The goal is a lattice parameter b of 3.2765 Å for Ta2WMoP4 (Cm), with a tolerance of 0.0010 Å. We vary the share of P replaced by As and calculate each case with MACE-MPA-0 in MACE. Only a fixed set of settings can be run: 0, 8.33, 12.5 and 25 %.

We start at 8.33 %. The result is 3.2623 Å.

Too low. Since one run gives no direction, the next run is at 25 %, and it yields 3.2762 Å. This meets the target of 3.2765 Å within the tolerance. The search took two runs.